At which biaxial strain in the (10-10) plane does AlGaInP3 (P3m1) reach a mean nearest-neighbour distance of 2.372 Å, within 0.002 Å? I worked this out with PBEsol calculations in VASP. Keep in mind that the calculations can only be done at -1, 0, +1 and +2 %.

I started at 0 %, which gave 2.384 Å.

With the current value too high, and given that stretching a crystal usually moves its atoms apart, the sensible next step was −1 %. It produced 2.371 Å.

That was close enough, so the search ended after two runs.

Exactly 2.372 Å should lie at about −0.92 %, interpolating between the runs.